Searching among crystals of space group P4/mmm that contain bromine for a given Grüneisen parameter

Which of 9 crystals of space group P4/mmm that contain bromine has a Grüneisen parameter of 1.60, to within 0.01? We calculate the Grüneisen parameter with PET-OMAD-S in UPET 0.3.1, one candidate at a time. Below is the shear modulus of each candidate, taken from earlier calculations.

| candidate | shear modulus (GPa) |
|---|---|
| RbKBr2 | 7.32 |
| Rb2BrCl | 7.64 |
| K2IBr | 6.47 |
| Na2BrCl | 13.57 |
| K2PtBr4 | 6.79 |
| Ag2BrCl | 8.94 |
| K2BrCl | 8.70 |
| Rb2IBr | 5.92 |
| LuBi2BrO4 | 46.20 |

To choose the next candidate, we use a trend seen in earlier results for crystals of space group P4/mmm that contain bromine: where the shear modulus is higher, the Grüneisen parameter is mostly larger as well. We begin with Ag2BrCl, for which the calculation gives 2.61. This is too high, so we turn to a crystal with a lower shear modulus: Rb2IBr, whose shear modulus is 5.92 GPa. It gives 1.58. A straight line through the last two results puts the target at a shear modulus of about 5.98 GPa. Among the crystals left, K2IBr comes nearest, with 6.47 GPa, and it gives 1.60. This is the crystal we were looking for, and the search ends here after three runs.